Which of 9 crystals of space group C2/m attains a volume per atom of 25.8 Å³, within a tolerance of 0.5 Å³? Candidates are calculated in turn, at the HISS+SOC level in the unnamed plane-wave code.

The following table lists the known mean atomic mass of all candidates.

\begin{tabular}{lr}
\hline
candidate & mean atomic mass (u) \\
\hline
BaW2S6 & 77 \\
MgTa2O6 & 54 \\
GeSn2Se4 & 89 \\
GeSn2Te2Se2 & 103 \\
MgP2O6 & 20 \\
MgBi2O6 & 60 \\
MgSb2O6 & 40 \\
BaW2O6 & 67 \\
MgAs2O6 & 30 \\
\hline
\end{tabular}

Which candidate to try is decided with reference to crystals of space group C2/m, for which earlier work shows that a higher mean atomic mass is mostly accompanied by a larger volume per atom. We begin with BaW2O6, which gives 14.9 Å³. To raise the result, a candidate with a higher mean atomic mass is needed, and GeSn2Te2Se2 (103 u) is calculated next, giving 27.8 Å³. A straight line through the last two results puts the target at a mean atomic mass of about 97 u. Of the remaining candidates, GeSn2Se4 comes nearest (89 u), and it gives 25.6 Å³. This is the crystal that was sought, and the search ends after three runs.